The question addressed was at what pressure the lattice parameter b of HfTiMo2 (P2/m) would be 4.3537 Å, with a tolerance of 0.0020 Å. It was answered by a series of PBE calculations in CP2K 2026.2. Runs were possible only at the following settings: 0, 1.5, 3, 4.5 and 6 GPa.

Starting at 0 GPa, the calculation gave a value of 4.3853 Å.
The current value was too high, and because pressure usually shortens the lattice parameters, the search turned to the side this implied. At 3 GPa the result was 4.3645 Å.
A straight line through the last two results reached the target at about 4.6 GPa. The nearest available setting was 4.5 GPa, which gave 4.3546 Å.
This met the target of 4.3537 Å within the tolerance, and no further runs were made.

The runs described above are listed below in the order in which they were made.

```
pressure (GPa)   b (Å)
0               4.3853
3               4.3645
4.5             4.3546
```